### Finding the biaxial strain in the (010) plane that gives Sn4Se5S3 (Cm) its desired band gap

Calculations with HSE06@PBE, performed in GPAW 26.7.0, are used to locate the biaxial strain in the (010) plane at which Sn4Se5S3 (Cm) has a band gap of 1.024 eV, within 0.040 eV. The atomic positions and cell shapes come from a prior relaxation at the rev-vdW-DF2 level. Within this study, a crystal can be computed at -4.5, -3, -1.5 and 0 % only.

At 0 %, the starting point, the calculation returns 1.296 eV. With the extreme setting of the first run giving too high a result, every remaining candidate lay on a single side of it. Of these, −1.5 % was tried next, and the calculation returned 1.128 eV. A straight line through the previous two results meets the target at approximately −2.4 %. Running at the nearest available setting, −3 %, gives 0.917 eV. None of the available settings reproduces 1.024 eV within the tolerance. The two adjacent settings −3 % and −1.5 % give results on either side of it. The closest is −1.5 %, at 1.128 eV, while a straight line drawn between the two results crosses the target at approximately −2.2 %.

For reference, all of the runs discussed so far are collected in the following table, in the sequence in which they were made.

```
strain (%)  band gap (eV)
0                   1.296
−1.5                1.128
−3                  0.917
```